On the biaxial strain in the (001) plane required for a given maximum zone-centre phonon frequency without LO shift of CoSi (P2_13)

The aim is to find the biaxial strain in the (001) plane at which the maximum zone-centre phonon frequency without LO shift of CoSi (P2_13) equals 476.51 cm⁻¹, within a tolerance of 3.00 cm⁻¹. The calculations use PBEsol in VASP. The set of settings at which calculations were possible is limited to -3, -2, -1 and 0 %.

At -1 %, the initial run yields 453.46 cm⁻¹.

This falls below the target. A second calculation, at 0 %, is needed to determine the direction of change, and it gives 440.34 cm⁻¹.

Drawing a straight line through the two most recent results suggests about -2.8 %. The run is therefore made at -3 %, the nearest available setting, and yields 483.56 cm⁻¹.

With the target bracketed by the runs at -3 % and -1 %, the next calculation is made at -2 %, within that interval, yielding 467.97 cm⁻¹.

Between the adjacent settings -3 % and -2 % the result passes the target of 476.51 cm⁻¹, but neither lies within the tolerance. The nearest result is that of -3 %, namely 483.56 cm⁻¹. By linear interpolation, the target would be reached at about -2.5 %.